The task is to find the pressure that brings the lattice parameter a of Sn2Se6C (C222) to 6.0963 Å, within 0.0400 Å. Each run uses PBEsol in GPAW 26.7.0. Runs are possible at 0, 1.5, 3, 4.5 and 6 GPa only.

The search begins at 0 GPa, which yields 6.3612 Å. So far the result is too high, and pressure usually shortens the lattice parameters. The next run therefore uses 3 GPa and yields 5.9127 Å. A straight line through the last two runs reaches the target at about 1.8 GPa. The nearest available setting is 1.5 GPa, and it gives 6.1083 Å. This meets the target of 6.0963 Å within the tolerance, so no further run follows.